Among 9 crystals of space group Cm, which one reaches a mean nearest-neighbour distance of 2.1361 Å, within 0.0400 Å? We calculate the mean nearest-neighbour distance with LDA in CP2K, candidate by candidate. We already know the mean atomic mass of every candidate. It is listed below:

```
candidate,mean atomic mass (u)
Sb4TeSe5,100.95
Mg3Zn2CdO6,34.34
Al4GaInN6,31.38
In4I2BrCl,103.55
Mg4I5Br3,80.95
Bi2Sb2TeSe2S3,104.32
Al3GaO6,24.67
Si5PbC6,34.97
GaInAsP,72.61
```

We know something from earlier results. In crystals of space group Cm, the mean nearest-neighbour distance is mostly larger when the mean atomic mass is higher. The search uses this. First candidate: Sb4TeSe5, with a mean nearest-neighbour distance of 2.8350 Å. We are above the target. We pick a crystal with a lower mean atomic mass. That is Si5PbC6, with 34.97 u, and it gives 1.8871 Å. Too low. The next choice is GaInAsP, whose mean atomic mass is higher, at 72.61 u. Its result is 2.4189 Å. The search ends here without a match. From the results so far and the rule that guided the search, the wanted crystal should have a mean atomic mass between 34.97 u and 72.61 u. None of the untried candidates has a mean atomic mass in that range. The closest result was that of Si5PbC6, at 1.8871 Å.